The question is which pressure brings the minimum direct gap of ZnO (rock salt) to 3.66 eV, within 0.03 eV. Calculations with G0W0@PBE in ABINIT answer it. Before these calculations, each structure was relaxed with PBEsol. The available settings are 0, 3, 6 and 12 GPa. No others can be run.

First setting: 0 GPa. Result: 3.42 eV. The first setting lay at the edge of the range. The resulting value was too low. The search could only continue in one direction. It continued with 3 GPa. The value there is 3.59 eV. Right direction, too small a step. The next setting is 12 GPa. It yields 4.05 eV. The target is bracketed by 3 GPa and 12 GPa. The setting 6 GPa sits between them and gives 3.75 eV. No available setting hits 3.66 eV within the tolerance. The target lies between the results for 3 GPa and 6 GPa. The closest is 3 GPa, with 3.59 eV. Interpolating linearly between 3 GPa and 6 GPa gives about 4.3 GPa.